For Nb2C (CdI2 type), the thickness of a film with (10-10) faces is varied until the work function comes to 3.277 eV, within 0.004 eV. The calculations use PBE in Quantum ESPRESSO. Only the settings 5.4, 10.9, 16.3 and 21.7 Å are available for runs.

Starting at 5.4 Å gives 3.404 eV.
Because the first run sat at the edge of the range and its value was too high, the search can only move in one direction. 16.3 Å is next and yields 3.275 eV.
This matches the target within tolerance. Two runs in total.